Searching point defects in crystals that contain aluminium for a given maximum gap near the Fermi level

We are looking among 11 point defects in crystals that contain aluminium for one with a maximum gap near the Fermi level of 1.64 eV, give or take 0.08 eV. Each candidate is calculated separately with r2SCAN in VASP 6.6.1.

Here is the distance to the site's neighbours of each candidate, as found in earlier calculations.

```
candidate	crystal structure	defect	mean distance to neighbours (Å)
Al4SbP3	Cm	Pb-doped, cell of 32 atoms	2.7371
AlAgSiO4	I-4	Sn-doped, cell of 35 atoms	2.0530
Al2GaInSb4	Amm2	Cd-doped, cell of 32 atoms	2.8162
Al4CdO7	C2/c	12.5% Hg	2.2031
Al2GaIn2P5	Cm	Pb-doped, cell of 30 atoms	2.6928
Al5As3P2	I-4m2	Ge-doped, cell of 30 atoms	2.5095
Al2GaInN4	I-4	Hg-doped, cell of 32 atoms	2.2214
Al2GaN3	Cm	Sc-doped, cell of 36 atoms	2.0597
AlGa2In2P5	Cm	Mg-doped, cell of 30 atoms	2.5006
AlGaO3	R32	16.7% F	2.1881
Al2Ga4As3P3	Pm	Sn-doped, cell of 24 atoms	2.5754
```

Among point defects in crystals that contain aluminium, a larger distance to the site's neighbours has mostly gone with a smaller maximum gap near the Fermi level in earlier results. That guides which candidate we try.

The first calculation, for Pb-doped Al4SbP3, gives a maximum gap near the Fermi level of 0.60 eV.

Too low, which points to a smaller distance to the site's neighbours. Mg-doped AlGa2In2P5, at 2.5006 Å, gives 1.81 eV.

A straight line through the last two results puts the target at a distance to the site's neighbours of about 2.5338 Å. The nearest remaining candidate is Ge-doped Al5As3P2, at 2.5095 Å, and it gives 1.61 eV.

That is close enough to 1.64 eV. This crystal is the answer, and the search took three runs.